### Finding the biaxial strain in the (0001) plane that gives ZnGeN2 (R-3m) the wanted volume per atom

This search concerns ZnGeN2 (R-3m). We want the biaxial strain in the (0001) plane at which its volume per atom is 9.556 Å³, within 0.010 Å³. All runs use PBEsol in Quantum ESPRESSO. Only the settings -1, -0.5, 0, +0.5 and +1 % can be used for the runs.

First we calculate at 0 %. This gives 9.483 Å³. So far the result is too low. We use a known fact here: stretching a crystal usually gives it more volume. This points to +1 %, which gives 9.630 Å³. From the last two runs, a straight line points to about +0.50 %. We use +0.5 %, the nearest available setting. The result is 9.557 Å³. This lies within the tolerance. The search took three runs.